Which of 9 crystals that contain lead had a minimum direct gap of 2.6 eV, within 0.1 eV? To find out, we calculated the minimum direct gap of one candidate at a time, using TASK in VASP. All structures had been relaxed with HSE06 before we ran the calculations described here.

To guide the search, we used the mean atomic mass, which was already known for all candidates. The table below gives it.

| candidate | structure | mean atomic mass (u) |
|---|---|---|
| ZnPb4Te5 | C2/m | 153 |
| CdPb4Te5 | C2/m | 158 |
| PbTe | NiAs type | 167 |
| MgSnPbSe3 | P3m1 | 98 |
| PbTiO3 | P4mm | 61 |
| PbTe | rock salt | 167 |
| HgPb4Te5 | C2/m | 167 |
| SiPbO4 | F-43m | 50 |
| CsRbPb2Br6 | P4/mmm | 111 |

Among crystals that contain lead, a higher mean atomic mass had mostly gone together with a smaller minimum direct gap in earlier results. This pattern helped us decide which candidate to try.

We started with PbTe (NiAs type). Its minimum direct gap was 1.1 eV. Since the value was too low, the next candidate needed a lower mean atomic mass. We took MgSnPbSe3 (98 u), which gave 1.3 eV. We were below the target. Following the rule of thumb, we tried SiPbO4, whose mean atomic mass of 50 u is lower. The result was 2.5 eV. That was close enough, and we had found the crystal we were after.